Finding the pressure that gives In3Sb2As (Imm2) a chosen lattice parameter c

I tried to determine the pressure at which In3Sb2As (Imm2) reaches a lattice parameter c of 6.294 Å, allowing a deviation of 0.009 Å. All runs were done with PET-OMat-S in UPET 0.3.1. Runs were possible only at 0, 1, 2 and 4 GPa, so I had to choose from these values.

I began with a run at 0 GPa, which gave 6.472 Å. Because pressure usually shortens the lattice parameters, and my value was too high, I tried 2 GPa next and obtained 6.371 Å. A linear estimate from the last two runs put the target at about 3.5 GPa. I could not use that value exactly, so I ran 4 GPa instead and obtained 6.294 Å. That is close enough to the target of 6.294 Å, and the search ended after three runs.